**How to find the biaxial strain in the (001) plane that gives V3Ge (Pm-3n) a wanted volume per atom**

We want to find the biaxial strain in the (001) plane at which V3Ge (Pm-3n) has a volume per atom of 12.85 Å³, allowing 0.03 Å³ either way. Each run is a calculation with r2SCAN in VASP 6.6.1. Runs are available at -4.5, -3, -1.5 and 0 % and at no other settings.

Starting at 0 %, the calculation returns 13.31 Å³. Our current value is too high. Because stretching a crystal usually gives it more volume, the next run uses −1.5 %, and the result is 13.10 Å³. The straight line through our last two points crosses the target near −3.3 %. Running at −3 %, the closest setting, gives 12.86 Å³. This lies within the tolerance, so we are done.